What we set out to find was the strain along [100] under uniaxial stress that brought the density of SiGeO4 (Cmmm) to 5.216 g/cm³ within 0.008 g/cm³, using PET-OMat-S+D3(BJ) calculations in UPET. Only the settings -2, -1, 0, +1 and +2 % are admissible for the calculations.

We opened with a run at 0 %. It returned 5.231 g/cm³. At this point the value was too high. We knew that stretching a crystal usually lowers its density, so we moved to +2 %, which gave 5.151 g/cm³. We had the target bracketed by 0 % and +2 %, so we picked +1 % from the range between them and got 5.191 g/cm³. So the search ended without a setting that hit 5.216 g/cm³. The results for 0 % and +1 % sat on either side of it, and no setting lay between those two. Neither was within the tolerance. The nearer was 0 %, giving 5.231 g/cm³. By linear interpolation the target would have been reached at about +0.4 %.